I searched 10 point defects in crystals that contain aluminium for a substitution energy of 11.5 eV, with a tolerance of 0.3 eV, calculating one candidate at a time with r2SCAN+D4 in the unnamed code. For each candidate, the change in volume per atom is known from earlier calculations and is shown below.

```
candidate   crystal structure                                                              defect  change in volume (%)
Al2CuAgTe4                I-4                                          Bi-doped, cell of 32 atoms                  0.48
AlInP2                  P-4m2                                          Ga-doped, cell of 32 atoms                 −0.05
AlAgO2                   R-3m                                           P-doped, cell of 52 atoms                  2.91
AlGaBAs3                 P3m1                                          Zn-doped, cell of 54 atoms                 −0.33
LaAlO3                   R-3c                                          Hg-doped, cell of 70 atoms                  2.98
Al4SbAs2P               P-42m                                          Se-doped, cell of 64 atoms                  0.27
AlGa3In2N6               P3m1                                           C-doped, cell of 36 atoms                  0.73
AlGaInP3                 P3m1  Cd-doped, +1% biaxial strain in the (0001) plane, cell of 24 atoms                  0.40
BaAl2Se2S2               Cccm                                          As-doped, cell of 28 atoms                  0.79
LiAl                    Fd-3m                                          Ag-doped, cell of 32 atoms                  0.09
```

In earlier results for point defects in crystals that contain aluminium, the ones with a larger change in volume per atom mostly had a higher substitution energy, which is what I used here.

For Bi-doped Al2CuAgTe4, my first candidate, the substitution energy is 1.8 eV. The value is too low, so Hg-doped LaAlO3 is tried next for its larger change in volume per atom of 2.98 %. It gives 11.6 eV. So this is the crystal I was looking for.